Calculations with r2SCAN+D4 in the unnamed plane-wave code are used to find which of 11 crystals of three elements has a maximum zone-centre phonon frequency without LO shift of 825.2 cm⁻¹, within 20.0 cm⁻¹. They are made for one candidate at a time.

The table below lists the mean nearest-neighbour distance of each candidate, as known from earlier calculations.

```
candidate           mean nearest-neighbour distance (Å)
Cd4SeS3 (P3m1)                                     2.55
Ga2BP3 (Imm2)                                      2.11
MgSiO3 (Cmcm)                                      1.84
SrCu2O2 (I4_1/amd)                                 1.95
Cs4Br3Cl (Im-3m)                                   3.69
CuInS2 (P6_3/mmc)                                  2.24
KBiO2 (P4mm)                                       2.31
MgBe2As2 (P-3m1)                                   2.38
AlAuS2 (P6_3/mmc)                                  2.32
Cd2SeS (P4/mmm)                                    2.77
GaCuSe2 (I-42d)                                    2.40
```

Among crystals of three elements, a larger mean nearest-neighbour distance has mostly gone together with a lower maximum zone-centre phonon frequency without LO shift in earlier results, and the search makes use of this.

First we calculate Cd4SeS3, which gives 297.6 cm⁻¹.

This is too low, so the next candidate should have a smaller mean nearest-neighbour distance: MgSiO3, with a mean nearest-neighbour distance of 1.84 Å. It gives 834.7 cm⁻¹.

Its result lies within the tolerance of the target, so this is the crystal sought, found after two runs.